Searching crystals that contain aluminium for a wanted band gap

We look for a band gap of 0.58 eV, within 0.10 eV, among 10 crystals that contain aluminium. The band gap is calculated with r2SCAN in GPAW, one candidate at a time. The geometry of each crystal was relaxed earlier, using PBE. For each candidate we already know the mean atomic mass. The table lists it.

```
candidate  structure  mean atomic mass (u)
GaAlN2            Pm                  31.2
Al5GaAs6        Pmm2                  54.5
AlGaSbP         Pmm2                  62.4
GaAlSb2          R3m                  85.1
ScAl3N4         P3m1                  22.7
AlInP2          P3m1                  50.9
ScAlN2        P4/mmm                  25.0
LaAl3Cu         I4mm                  56.7
AlGa5As6        P3m1                  68.8
MgZnAl4O8      F-43m                  23.3
```

To choose, we use what earlier results show for crystals that contain aluminium. Those with a higher mean atomic mass mostly have a smaller band gap.

We begin with ScAlN2 and get 1.18 eV. The result is too high. We move to a higher mean atomic mass and take GaAlN2 (31.2 u). It gives 3.41 eV. For GaAlN2, the value went the wrong way. The rule of thumb did not hold here. The mean atomic mass is only part of the story, so we continue. We are above the target. So we look for a higher mean atomic mass. AlGa5As6, at 68.8 u, gives 0.81 eV. Too high. The next candidate should have a higher mean atomic mass. We choose GaAlSb2, whose mean atomic mass is 85.1 u, and get 0.53 eV. So the search ends here, after four runs. This is the crystal we wanted.